Among 16 crystals of space group P4/mmm that contain germanium, we want the one that reaches a mean nearest-neighbour distance of 2.47 Å, within 0.03 Å. We compute the mean nearest-neighbour distance with LDA in CP2K, one crystal after another. Here is the mean atomic mass for all the candidates, known before we begin:

```
candidate	mean atomic mass (u)
Ge2TeSe	87.96
ZrTiGe2O6	38.03
GeSnTeS	87.75
Mg2Ge2Te3Se	81.96
GeSnSe2	87.32
CoNi3Ge8	68.00
Ge2TeS	76.23
TiGe3O6	36.18
GeSnS2	63.86
Ca6GeSnO2	46.38
GeSnTe2	111.63
GeSnTeSe	99.48
HgGeTeSe	119.95
Ge4Se3S	69.94
TiVGe2	61.02
Mg2ZnGeO4	31.33
```

If we look at earlier results for crystals of space group P4/mmm that contain germanium, a higher mean atomic mass mostly comes with a larger mean nearest-neighbour distance. We choose the next candidate with that in mind.

1. Our first calculation, for TiGe3O6, gives a mean nearest-neighbour distance of 2.00 Å.
2. The result is below the target, so we go for a higher mean atomic mass. With Ge4Se3S, at 69.94 u, we get 2.70 Å.
3. A straight line through the last two results aims at a mean atomic mass near 58.85 u. So we run TiVGe2, whose mean atomic mass of 61.02 u is the closest left, and get 2.49 Å.

This crystal fits 2.47 Å, and the search ends here after three runs.